The aim was to find which of 10 point defects in crystals that contain oxygen had a substitution energy of -3.5 eV, within 0.5 eV. The substitution energy was calculated for one candidate at a time with r2SCAN+D3(BJ)-ATM in the unnamed code. Each candidate's distance to the site's neighbours, as obtained in earlier calculations, is given in the following table.

<table>
<tr><th>candidate</th><th>crystal structure</th><th>defect</th><th>mean distance to neighbours (Å)</th></tr>
<tr><td>Ga2O3</td><td>C2/m</td><td>Ca-doped, cell of 30 atoms</td><td>2.132</td></tr>
<tr><td>Ge2SnO6</td><td>C2</td><td>Ta-doped, cell of 36 atoms</td><td>1.848</td></tr>
<tr><td>CaMoO4</td><td>I4_1/a</td><td>Ta-doped, cell of 48 atoms</td><td>1.864</td></tr>
<tr><td>Ta2O5</td><td>Cmmm</td><td>Au-doped, cell of 28 atoms</td><td>1.975</td></tr>
<tr><td>InGaZnO4</td><td>R3m</td><td>Ir-doped, cell of 28 atoms</td><td>2.040</td></tr>
<tr><td>La2O3</td><td>P-3m1</td><td>H-doped, cell of 45 atoms</td><td>2.439</td></tr>
<tr><td>MgO</td><td>rock salt</td><td>Re-doped, cell of 54 atoms</td><td>2.179</td></tr>
<tr><td>CaWO4</td><td>I4_1/a</td><td>Lu-doped, cell of 24 atoms</td><td>2.322</td></tr>
<tr><td>TiO2</td><td>Pnma</td><td>As-doped, cell of 24 atoms</td><td>2.483</td></tr>
<tr><td>In2Ge2O7</td><td>C2/m</td><td>Si-doped, cell of 33 atoms</td><td>1.634</td></tr>
</table>

Earlier results for point defects in crystals that contain oxygen showed that those with a larger distance to the site's neighbours mostly had a higher substitution energy. This trend guided the choice of candidates.

The first calculation, for Ta-doped CaMoO4, returned 0.0 eV.

Since the value exceeded the target, Si-doped In2Ge2O7 was chosen for its smaller distance to the site's neighbours of 1.634 Å. Its result was -3.6 eV.

With this result inside the tolerance, the crystal was identified and no further candidates were examined. The search used two runs.